**How the biaxial strain in the (0001) plane must be set to reach the wanted density in Mg4TeSeS2 (P3m1)**

Find the biaxial strain in the (0001) plane that brings the density of Mg4TeSeS2 (P3m1) to 2.925 g/cm³ within 0.008 g/cm³. Calculations use PET-OMat-S in UPET. The runs are restricted to -4.5, -3, -1.5 and 0 %, and no other settings are available.

The first run, at 0 %, gives 2.868 g/cm³. At present the value is too low. It is known that stretching a crystal usually lowers its density, so the search moves to -1.5 %. This gives 2.920 g/cm³. This is within the tolerance of the target, so the search ends here.